**Status of the search among crystals of space group Imm2 for a wanted minimum optical phonon frequency**

Among 11 crystals of space group Imm2, I am looking for one with a minimum optical phonon frequency of 168.0 cm⁻¹, within 5.0 cm⁻¹. I calculate the minimum optical phonon frequency one candidate at a time with PBE in GPAW.

Here are the known values of the mean nearest-neighbour distance for the candidates, taken from earlier calculations.

```
candidate	mean nearest-neighbour distance (Å)
Ga2InSb3	2.71
Ta2AsP	2.56
TaNbN2	2.22
Al3Sb2As	2.56
AlGa2Sb2As	2.60
NaLiC2	1.83
NaCdAu2Ge2	2.75
In3AsP2	2.59
Si2PbC3	1.95
Ga2BAs3	2.24
TaNbSb2	2.80
```

Earlier results for crystals of space group Imm2 indicate that the minimum optical phonon frequency tends to be lower when the mean nearest-neighbour distance is larger, so I chose candidates with this in mind. First I calculated Al3Sb2As, and the minimum optical phonon frequency is 66.4 cm⁻¹. Since the result is too low, I moved to NaLiC2, whose mean nearest-neighbour distance is smaller at 1.83 Å. The result is 169.6 cm⁻¹. With this result, I have found the crystal I was looking for, after two runs.